## Selecting among crystals that contain gallium by their effective electron masses

The aim is to find, among 9 crystals that contain gallium, one with an effective electron mass of 0.25 mₑ to within 0.01 mₑ. I compute the effective electron mass for one candidate at a time using mBJ in VASP 6.6.1. Before these calculations, I relaxed the crystal structures with a different method, HSE06.

I start from the band gap values of the candidates, known from earlier calculations and collected in the following table.

```
candidate,band gap (eV)
GaCd2AuS4 (I-42m),1.5
Ga4InSb4P (I-4),0.9
Ga4SiGeS2 (I-4),1.9
InGaZnO4 (R3m),2.9
Ga2GeS (I-42d),1.5
GaCd2AgS4 (I-42m),2.3
Mg4GaInAg2S8 (Amm2),3.0
GaInCu2S4 (I-42m),0.9
Zn2GaAgS4 (Ama2),1.6
```

Earlier results for crystals that contain gallium show that those with a larger band gap mostly have a larger effective electron mass. I use this trend to guide the choice of the next candidate.

Ga4InSb4P is calculated first and gives 0.06 mₑ.

The result falls short of the target. I therefore choose InGaZnO4, whose band gap is larger at 2.9 eV, and obtain 0.33 mₑ.

A linear estimate from the last two points gives a band gap of about 2.3 eV. I therefore calculate GaCd2AgS4, with 2.3 eV the closest remaining, and get 0.25 mₑ.

This crystal is the one sought, as its value is close enough to 0.25 mₑ to meet the tolerance.